The task was to identify which of 16 crystals of four elements has an effective electron mass of 0.439 mₑ within 0.020 mₑ. The effective electron mass was computed successively for individual candidates with PW91 in GPAW. The structures entering these calculations had been optimized with r2SCAN. The minimum direct gap of each candidate, known from earlier calculations, is listed in the following table.

| candidate | minimum direct gap (eV) |
|---|---|
| Y2ScInN4 (Cm) | 1.4 |
| TiSn2Pb3O9 (Pm) | 2.0 |
| CaMg2CdTe4 (Cm) | 1.8 |
| Cd4TeSeS2 (Cm) | 0.4 |
| Cd2PbTe2Se (Imm2) | 1.1 |
| Mg4TeSeS2 (Cm) | 2.0 |
| MgZnSi2As4 (I-4) | 1.1 |
| Cs2SrV4O12 (P4/mmm) | 2.6 |
| MgZnCd4S6 (P3m1) | 1.4 |
| Na2YAgBr6 (Fm-3m) | 3.0 |
| Zn4TeSeS2 (Cm) | 0.9 |
| BaCaHf2O6 (I4mm) | 3.7 |
| BaHf2PbO6 (I4mm) | 3.7 |
| Hg2PbTe2Se (Imm2) | 0.5 |
| CaMg2CdSe4 (Cm) | 2.0 |
| CaMg2CdS4 (Cm) | 2.6 |

The choice of candidates was guided by earlier results for crystals of four elements, in which a larger minimum direct gap mostly goes with a larger effective electron mass.

1. We began with Y2ScInN4, for which the effective electron mass is 0.382 mₑ.
2. With the value below the target, the search moved to TiSn2Pb3O9, a crystal with a larger minimum direct gap (2.0 eV), which gives 0.434 mₑ.

The result lies within the tolerance, and this crystal is therefore the one sought.